The target was a minimum direct gap of 4.89 eV, with a tolerance of 0.20 eV, and the candidates were 10 crystals that contain silicon. Each run used mBEEF in VASP and covered a single candidate.

The table below lists the mean nearest-neighbour distance of each candidate, taken from earlier calculations.

| candidate | structure | mean nearest-neighbour distance (Å) |
|---|---|---|
| Si7Ge | R3m | 2.3482 |
| CdCu2SiSe2S2 | Fmm2 | 2.2838 |
| CaSiAsP | I2_12_12_1 | 2.4276 |
| SiGe3 | P-4m2 | 2.4167 |
| TiSiO4 | F-43m | 1.6417 |
| SiO2 | P3_221 | 1.6053 |
| SiGeO4 | I-4 | 1.6337 |
| MgSiAsP | I2_12_12_1 | 2.3521 |
| SiO2 | rutile | 1.7537 |
| CdSiAs2 | I-42d | 2.4344 |

Earlier data on crystals that contain silicon showed a larger mean nearest-neighbour distance mostly paired with a smaller minimum direct gap. The next candidate was chosen with this in mind.

A first run was made for SiGeO4, giving 5.58 eV.

Being too high, the result led to the choice of TiSiO4, a crystal with a larger mean nearest-neighbour distance of 1.6417 Å, which yielded 4.86 eV.

This crystal met the target within the tolerance, and the search ended after two runs.